The question here is at which pressure the density of RbSrLaTeO6 (F-43m) reaches 5.73 g/cm³, within 0.01 g/cm³. Calculations with PET-OMat-S in UPET are used to answer it. Within this work, runs are possible at 0, 1.5, 3, 4.5 and 6 GPa and at no other settings.

First, 0 GPa is tried, giving 5.55 g/cm³.

It is known that pressure raises the density. With the present value too low, the next run therefore uses 3 GPa, which yields 5.69 g/cm³.

According to a linear estimate from the last two runs, the target lies near 3.9 GPa. The closest available setting, 4.5 GPa, gives 5.75 g/cm³.

No setting reaches the target. The neighbouring settings 3 GPa and 4.5 GPa give results on either side of 5.73 g/cm³, but neither lies within the tolerance. The closer of the two is 4.5 GPa, with 5.75 g/cm³. A straight line between the two results reaches the target at about 4.0 GPa.